In this part I wanted to find out at which biaxial strain in the (0001) plane the mean nearest-neighbour distance of Ti3Nb2V2N7 (R3m) reaches 2.113 Å, within 0.001 Å. To answer this I ran calculations with PBEsol in VASP. I could only run the calculations at 0, +0.75, +1.5 and +2.25 %.

I began with a run at +1.5 %, which gave 2.107 Å.
Because stretching a crystal usually moves its atoms apart, and my value was too low, I tried +2.25 % next and obtained 2.113 Å.
Because this result is within the tolerance of the target, I did not need any further runs.